Search for the biaxial strain in the (0001) plane at which AlInAsP (R3m) reaches a target maximum zone-centre phonon frequency without LO shift

Sought: the biaxial strain in the (0001) plane at which AlInAsP (R3m) has a maximum zone-centre phonon frequency without LO shift of 398 cm⁻¹, within 1 cm⁻¹. Calculated with GFN1-xTB in tblite. Runs are possible only at the following settings: -1.5, -1, -0.5 and 0 %.

Starting at 0 % gives 386 cm⁻¹. The result of the first run, made at an end of the range, is too low. Only settings on one side are left, and -0.5 % comes next, giving 393 cm⁻¹.

A straight line through the last two runs reaches the target at about -0.86 %. The nearest available setting, -1 %, gives 399 cm⁻¹. This is within the tolerance. The search is complete after three runs.